Looking through crystals that contain caesium for the band gap we are after

The search runs over 9 crystals that contain caesium. The target band gap is 4.911 eV, within 0.100 eV. One candidate at a time gets an HSE06@PBE calculation in GPAW 26.7.0. The geometries were fixed in advance. They had been relaxed with PBEsol. For each candidate, the mean atomic mass is already known. Here it is:

| candidate | structure | mean atomic mass (u) |
|---|---|---|
| Cs2HgTe2 | Pbam | 144.32 |
| CsKInAgCl6 | F-43m | 60.74 |
| CsKI2 | P4/mmm | 106.45 |
| Cs2Pb2Br3Cl3 | P-4m2 | 102.63 |
| Cs2MgS2O6 | R-3m | 40.93 |
| Cs2Pb2Br3F3 | Pmm2 | 97.69 |
| CsSeCN | Pnma | 59.47 |
| Cs2HgSe2 | Pbam | 124.87 |
| CsRbH2 | R-3m | 55.10 |

We can lean on earlier results for crystals that contain caesium. In those, the band gap is mostly smaller where the mean atomic mass is higher. So we pick candidates with that in mind.

First up is Cs2MgS2O6, which gives 6.302 eV. The result is too high, so the next mean atomic mass should be higher. CsSeCN has 59.47 u. It gives 4.860 eV. This meets 4.911 eV within the tolerance. So the search has found its crystal.